## Which of the crystals that contain tin meets a target maximum zone-centre phonon frequency without LO shift

Among 10 crystals that contain tin, which one reaches a maximum zone-centre phonon frequency without LO shift of 422.3 cm⁻¹, within 20.0 cm⁻¹? Calculations with PBEsol in VASP 6.6.1 go through them one at a time. Here is the mean atomic mass of every candidate, which is known beforehand.

```
candidate	mean atomic mass (u)
CdSnP2 (P-4m2)	73.27
PtSn (NiAs type)	156.90
ZnCdGeSnO6 (R3)	46.51
SrHfTiSnO6 (Pmm2)	52.87
CuAg2Sn (P3m1)	99.50
Ba4Zr3SnO12 (P4/mmm)	56.68
AgSn2 (fluorite)	115.10
SrZrSnPbO6 (F-43m)	60.07
ZnAg6Sn (Pmm2)	103.91
TiSnS4 (I-4)	49.14
```

Previous results for crystals that contain tin point to a simple pattern. Where the mean atomic mass is higher, the maximum zone-centre phonon frequency without LO shift is mostly lower, and the search follows that. The first candidate is AgSn2, with a maximum zone-centre phonon frequency without LO shift of 120.3 cm⁻¹. Too low, so the next pick has a lower mean atomic mass. That is CdSnP2, at 73.27 u, and it comes out at 316.1 cm⁻¹. By a straight line through the two latest points, the target corresponds to a mean atomic mass of about 50.58 u. We pick TiSnS4, at 49.14 u, and get 421.0 cm⁻¹. This crystal meets the target, so the search is done.